### Picking out one of the films with (0001) faces by its ionisation energy

We search 12 films with (0001) faces for an ionisation energy of 8.271 eV, within 0.200 eV, calculating one candidate at a time with PBEsol in the unnamed plane-wave code. Previous calculations supply the mean nearest-neighbour distance for all candidates, which the table shows.

| candidate | crystal structure | film | mean nearest-neighbour distance (Å) |
|---|---|---|---|
| LaOF(0001) | R-3m | 13.4 Å | 2.434 |
| Gd2O3(0001) | P-3m1 | 5.8 Å | 2.300 |
| In2O3(0001) | R-3c | 9.7 Å | 2.080 |
| Mg3P2(0001) | P-3m1 | 13.0 Å | 2.560 |
| SiO2(0001) | P3_221 | 16.3 Å | 1.604 |
| MgNiO3(0001) | R-3 | 13.5 Å | 1.881 |
| Te(0001) | P3_221 | 6.0 Å | 3.030 |
| BaMo3Te3(0001) | P6_3/m | 4.6 Å | 2.718 |
| MgTiO3(0001) | R-3 | 18.5 Å | 1.893 |
| Sc2O3(0001) | P-3m1 | 16.6 Å | 2.098 |
| GeO2(0001) | P3_221 | 11.4 Å | 1.744 |
| InCu3O2(0001) | R-3m | 13.0 Å | 1.926 |

Earlier results on films with (0001) faces point to a trend: where the mean nearest-neighbour distance is larger, the ionisation energy is mostly lower. This trend guides the choice.

For Mg3P2(0001), our first candidate, the ionisation energy is 3.903 eV.

The value is too low. Next comes GeO2(0001), whose mean nearest-neighbour distance of 1.744 Å is smaller, and it gives 8.316 eV.

This crystal meets the requirement, and we end the search.